Finding the biaxial strain in the (0001) plane that gives Zn2CdS3 (P3m1) a chosen strain normal to the plane

The task is to find the biaxial strain in the (0001) plane at which the strain normal to the plane of Zn2CdS3 (P3m1) reaches 0.75 %, within 0.20 %. We answer this with PBE calculations in GPAW. In this workflow the setting can take the values -2.4, -1.2, +1.2 and +2.4 % and nothing in between.

At -2.4 %, the first calculation gives 1.63 %.

So far the result is too high, and a crystal that is stretched in a plane usually gets thinner across it. The search therefore moves to -1.2 %, on the side that corrects this, and obtains 0.82 %.

With that, the target is reached within the tolerance and the workflow stops.